Target: a maximum zone-centre phonon frequency without LO shift of 282.3 cm⁻¹, within 10.0 cm⁻¹, among 12 crystals of space group P-6m2 that contain phosphorus. Candidates are calculated sequentially with PET-OMat-S in UPET. The mean atomic mass of each candidate is already known and is listed below.

| candidate | mean atomic mass (u) |
|---|---|
| InCd3As2P | 90.4 |
| Sr2AgAuP2 | 90.3 |
| Co2BiP | 89.5 |
| Mn2PI | 66.9 |
| Fe2PI | 67.4 |
| SrPbP | 108.6 |
| Eu3BiP | 139.2 |
| RbBa2PCl2 | 77.0 |
| Sc2BeP2S | 32.2 |
| TaNb2P3 | 76.6 |
| Sc2CoSiP4 | 37.6 |
| Sr3BiP | 100.6 |

Earlier results for crystals of space group P-6m2 that contain phosphorus show that those with a higher mean atomic mass mostly have a lower maximum zone-centre phonon frequency without LO shift, and this guides the choice of the next candidate.

The calculation for Sc2BeP2S, the first candidate, yields a maximum zone-centre phonon frequency without LO shift of 909.2 cm⁻¹.

The result lies above the target. We therefore move to a higher mean atomic mass and try SrPbP (108.6 u), which gives 171.1 cm⁻¹.

The last two results, joined by a straight line, indicate a mean atomic mass of around 97.1 u. The closest candidate still available is Sr3BiP (100.6 u). Its result is 226.4 cm⁻¹.

A straight line through the last two results puts the target at a mean atomic mass of about 92.5 u. Of the remaining candidates, InCd3As2P comes closest (90.4 u), and it gives 302.3 cm⁻¹.

After four runs, the workflow stops without finding a suitable crystal. The rule that guided the search, taken together with the values obtained, places the required mean atomic mass between 90.4 u and 100.6 u. No untried candidate lies within that interval. The nearest value came from InCd3As2P, with 302.3 cm⁻¹.